Among 15 crystals that contain gold, one with a Debye temperature of 315.0 K, within 9.0 K, was sought. Candidates were calculated one after another with PET-OMAD-S in UPET 0.3.1.

The volume per atom of each candidate was known from earlier calculations and is listed below.

```
candidate     structure  volume per atom (Å³)
Mg4AgAu3          Im-3m                17.306
Cu6AuPd           Fm-3m                12.476
V3Au              Pm-3n                13.871
CdAu3        Cu3Au type                17.454
MgScAu2         Heusler                17.952
HfAu             P4/nmm                18.826
InAuSn             Amm2                23.996
AlGaAu     half-Heusler                18.251
AuPt             P4/mmm                15.879
ScAuTeS            Pmm2                22.013
AuRhPb4            I422                23.377
CuAuPdSn2          P3m1                18.622
KAu3Se2           P-3m1                26.696
Au3Pt5           I4/mmm                15.669
MgAlAu2        P6_3/mmc                17.605
```

The search drew on earlier results for crystals that contain gold, in which a larger volume per atom mostly coincided with a lower Debye temperature.

The search began with MgScAu2, which gave 241.7 K.

Since the value fell short of the target, Au3Pt5 was chosen for its smaller volume per atom of 15.669 Å³. Its result was 185.6 K.

Au3Pt5 did not follow the rule of thumb: its result moved away from the target. Factors besides the volume per atom played a part, and further candidates were calculated. Since the value fell short of the target, Cu6AuPd was chosen for its smaller volume per atom of 12.476 Å³. Its result was 318.5 K.

With this result inside the tolerance, the crystal was identified and no further candidates were examined. The search used three runs.